We search 12 crystals of space group Cc for one with a density of 2.992 g/cm³. A deviation of up to 0.100 g/cm³ is accepted. Each candidate is calculated in turn with MACE-MPA-0 in MACE 0.3.16.

The table below lists the mean atomic mass of each candidate. These values are already known.

| candidate | mean atomic mass (u) |
|---|---|
| AlIn2As3 | 80.23 |
| Ag2PbTe3 | 134.29 |
| InAgTeSe | 107.32 |
| Ca2MgSe3 | 56.90 |
| Ca2YNbO6 | 35.80 |
| CO2 | 14.67 |
| Mg4Se3S | 45.77 |
| ScIn2N3 | 52.77 |
| Ga2PbO4 | 58.66 |
| In2PbO4 | 71.55 |
| NiPd3Ge4 | 83.56 |
| YNbZn2O6 | 40.86 |

Earlier results for crystals of space group Cc show a pattern. Those with a higher mean atomic mass mostly have a higher density. This guides our choice among them. The first crystal tried is NiPd3Ge4. The result is 8.768 g/cm³. This result is too high. A crystal with a lower mean atomic mass is tried next. That is CO2, with a mean atomic mass of 14.67 u. It gives 2.926 g/cm³. CO2 meets the target. Its value is 2.926 g/cm³.